For Al3AsP2 (P3m1), the mean nearest-neighbour distance depends on biaxial strain in the (0001) plane. The aim is a value of 2.4006 Å, within 0.0009 Å. The calculations are done with PBE in VASP 6.6.1. The settings at which a calculation may be performed are restricted to 0, +0.8, +1.6 and +2.4 %.

The search begins at +1.6 %. There the value is 2.4074 Å.

So far the result was too high. It is known that stretching a crystal usually moves its atoms apart. That pointed to +0.8 % as the next setting. The run gave 2.4028 Å.

The last change helped but fell short. Continue in the same direction to 0 %. There the value is 2.3981 Å.

Between 0 % and +0.8 % there is no other setting. The target, 2.4006 Å, falls between their results. Neither is close enough. The best result is 2.4028 Å, from +0.8 %. Interpolating linearly gives an estimate of about +0.43 %.